I wanted to find the biaxial strain in the (001) plane at which KFeSe2 (C2/c) has a strain normal to the plane of -0.8 % (tolerance 0.1 %), so I ran UPET with PET-OMat-S at several settings. Of all the settings, only -3, -1.5, +1.5 and +3 % are open to me for runs.

I started at -1.5 % and got 0.7 %. The last result was too high, and since a crystal that is stretched in a plane usually gets thinner across it, +3 % was the sensible next setting. That run gave -0.9 %.

That falls within the tolerance, so I did not need further runs. It took two runs in all. Interpolating between the runs, exactly -0.8 % would be reached at about +2.72 %.